The goal is a density of 5.360 g/cm³ for TiNbSi2 (Immm), within 0.005 g/cm³. We vary the biaxial strain in the (001) plane and calculate with PET-MAD-S 1.6 in UPET 0.3.1. Calculations are available only at -0.5, 0, +0.5 and +1 %.

At 0 %, the result is 5.412 g/cm³. Because stretching a crystal usually lowers its density, a result that is too high points to +1 %. That setting gives 5.358 g/cm³. This is within the tolerance of the target, so the search stops. Interpolated, the setting for exactly 5.360 g/cm³ is about +0.963 %.